The task is to locate the share of S replaced by Te for which the linear thermal expansion coefficient at 300 K of CdS (wurtzite) equals 4.0 ×10⁻⁶/K, with a tolerance of 0.1 ×10⁻⁶/K. All runs use PBEsol in VASP 6.6.1. Calculations are available only at 0, 25, 75 and 100 %, so the question can be answered only for these settings.

The first run, at 0 %, gives 3.0 ×10⁻⁶/K.
Because the opening run at the extreme end of the range already produced a value below the target, the search could move in one direction only. At 25 % the result was 3.2 ×10⁻⁶/K.
The last step moved in the right direction but not far enough. A run further on, at 100 %, gives 4.0 ×10⁻⁶/K.
Since the target of 4.0 ×10⁻⁶/K is met within the tolerance, the search stops here.